At which biaxial strain in the (001) plane does the mean nearest-neighbour distance of Mo5Ge3 (I4/mcm) come to 2.5848 Å, within 0.0020 Å? We answer this with PBE calculations in the unnamed code. The settings we can compute are limited to -1.6, -0.8, 0, +0.8 and +1.6 %.

The starting point is +0.8 %, with a result of 2.5808 Å. The value so far is too low. Since stretching a crystal usually moves its atoms apart, the next setting to try is +1.6 %, which gave 2.5910 Å. No available setting meets the target. The neighbouring settings +0.8 % and +1.6 % bracket 2.5848 Å, yet both miss the tolerance. Of the two, +0.8 % comes closest at 2.5808 Å, and linear interpolation puts the target at about +1.11 %.